Selecting among crystals of space group P3m1 that contain nitrogen by Fermi velocity

One candidate at a time, PBE calculations in CP2K give the Fermi velocity of 12 crystals of space group P3m1 that contain nitrogen, until one reaches 3.629 ×10⁵ m/s within 0.200 ×10⁵ m/s.

Each candidate's mean atomic mass is available in advance and appears in the table below.

| candidate | mean atomic mass (u) |
|---|---|
| TiTaN2 | 64.2 |
| TiWN | 81.9 |
| TiWN2 | 64.9 |
| TaCrN2 | 65.2 |
| Ni2BrN | 52.8 |
| VMoN2 | 43.7 |
| AlGaSbN | 58.1 |
| NbVN2 | 43.0 |
| ZrPbAsN | 96.8 |
| Cu2BrN | 55.3 |
| RuWN2 | 78.2 |
| HfCrCN | 64.1 |

Earlier results for crystals of space group P3m1 that contain nitrogen show that those with a higher mean atomic mass mostly have a higher Fermi velocity. The search uses this to choose the next candidate. The first candidate is ZrPbAsN, with a Fermi velocity of 6.863 ×10⁵ m/s. The result is too high, so the next candidate has a lower mean atomic mass: RuWN2, with 78.2 u. It gives 3.535 ×10⁵ m/s. The value meets the target 3.629 ×10⁵ m/s within the tolerance, so this crystal is the result of the search.